Task: find the biaxial strain in the (010) plane at which the strain normal to the plane of In4Au (Ccce) reaches -1.19 %, within 0.30 %. We answer this with r2SCAN calculations in VASP. Only the settings -2, -1, +1 and +2 % can be used for the runs.

First we calculate at -1 %. This gives 1.27 %. The value so far is too high. Since a crystal that is stretched in a plane usually gets thinner across it, we move to +1 %. It gives -1.31 %. This is close enough to -1.19 %. We stop after two runs. By interpolation between the runs, the value -1.19 % lies at about +0.91 %.